## Finding the biaxial strain in the (001) plane that gives Ba3ZrTi2O9 (Amm2) the wanted minimum direct gap

Which biaxial strain in the (001) plane gives Ba3ZrTi2O9 (Amm2) a minimum direct gap of 2.159 eV, within 0.006 eV? Calculations with LDA in SIESTA 5.4.2 settle this. All structures come from a prior relaxation with r2SCAN. The workflow accepts only -1, 0, +1 and +2 % as settings, so the answer has to come from this list.

The first run, at 0 %, gives 2.219 eV.

The value is too high. With only one run we cannot tell the direction, so a second run at -1 % follows and gives 2.158 eV. This lies within the tolerance, so the search stops here after two runs.